**Searching among crystals of space group R32 for a chosen Debye temperature**

This search asks which of 13 crystals of space group R32 reaches a Debye temperature of 631 K, with a tolerance of 20 K. The calculations use PET-MAD-S 1.6 in UPET 0.3.1 and treat the candidates one by one. Before we start, it helps to look at what earlier calculations tell us. The following table gives the volume per atom for each candidate.

| candidate | volume per atom (Å³) |
|---|---|
| BaSr3Si8 | 23.783 |
| In4Se3S3 | 23.972 |
| TaW2N3 | 10.351 |
| Ta2VN3 | 10.166 |
| W3P2N | 13.026 |
| InAu5 | 18.419 |
| HfNb5N6 | 10.816 |
| Lu2Mg | 26.518 |
| TaV2N3 | 9.383 |
| VMo2N3 | 9.594 |
| WMo2C3 | 10.440 |
| AlInSe3 | 23.103 |
| InPd5 | 15.657 |

We can let earlier results guide the search. Among crystals of space group R32, those with a larger volume per atom have mostly shown a lower Debye temperature.

The first candidate is TaW2N3, and the calculation gives a Debye temperature of 467 K.

To bring the value up toward the target, we pick a crystal with a smaller volume per atom, namely VMo2N3 with 9.594 Å³. It yields 661 K.

This is too high, so we next try a crystal with a larger volume per atom: Ta2VN3, whose volume per atom is 10.166 Å³. It gives 636 K.

So this is the crystal we were looking for, with a result close enough to 631 K. The search took three runs.